**Which of the crystals that contain germanium has the wanted formation energy**

There are 12 crystals that contain germanium to choose from. The target is a formation energy of -2.45 eV/atom, with a tolerance of 0.09 eV/atom. The candidates are calculated one after another with MACE-MPA-0 in MACE. The table below lists the mean nearest-neighbour distance of each candidate. These values come from earlier calculations.

| candidate | structure | mean nearest-neighbour distance (Å) |
|---|---|---|
| SrGe4 | I4/mmm | 2.8037 |
| SiGeSn2O8 | Cmm2 | 1.8874 |
| MgGeO3 | R-3 | 1.9201 |
| HfWSiGe | Pmmm | 2.6316 |
| MgGeN2 | P3m1 | 1.8958 |
| NiPdIr2Ge4 | Pm | 2.4625 |
| MnMoGe2 | P2_1 | 2.4910 |
| Si2GeO6 | C2/c | 1.6562 |
| HfCo2Ge | P4/mmm | 2.6116 |
| Si4GeC5 | P3m1 | 1.9090 |
| NbSi2GeO8 | Pm | 1.8600 |
| Si8GeSn2C5 | P3m1 | 2.0479 |

Earlier results for crystals that contain germanium show a trend. Those with a larger mean nearest-neighbour distance mostly have a higher formation energy. We use this to guide the choice.

First, SiGeSn2O8 is calculated. The result is -1.98 eV/atom.

This result is too high. So the next candidate should have a smaller mean nearest-neighbour distance. I chose Si2GeO6, with a mean nearest-neighbour distance of 1.6562 Å. It gives -2.50 eV/atom.

This crystal meets the target. No further candidates need to be checked.